### Finding a suitable density among crystals that contain nitrogen

This example searches 15 crystals that contain nitrogen for a density of 5.226 g/cm³, within 0.200 g/cm³. Using VASP with LDA, we calculate the candidates one by one.

The following table lists the candidates together with their mean atomic mass, which is already known.

| candidate | structure | mean atomic mass (u) |
|---|---|---|
| ZrTi3N4 | C2/m | 36.36 |
| NbCrMo2N4 | P-3m1 | 49.10 |
| BN | rock salt | 12.41 |
| CdGeN2 | P3m1 | 53.26 |
| Ga3InN4 | Cm | 47.50 |
| Ga6SbN5 | Cm | 50.84 |
| ZrTiN2 | P3m1 | 41.78 |
| Zr2Hf2TiN5 | I4mm | 65.73 |
| HfTaCN | P3m1 | 96.36 |
| Zr2Nb4C3N3 | P3m1 | 52.68 |
| Sc2GaN3 | I4/mmm | 33.61 |
| MgVN2 | P3m1 | 25.82 |
| YSc2N3 | P-3m1 | 36.81 |
| YInN2 | P4/mmm | 57.94 |
| Hf3Si3N8 | R3 | 52.27 |

For crystals that contain nitrogen, a higher mean atomic mass has mostly gone together with a higher density in earlier results. We use this to decide which candidate to try. We begin with Zr2Nb4C3N3. Its density comes out as 7.853 g/cm³. This is too high, so a crystal with a lower mean atomic mass comes next: Sc2GaN3, with 33.61 u. It gives 5.344 g/cm³. This crystal therefore meets the target, and the search stops after two runs.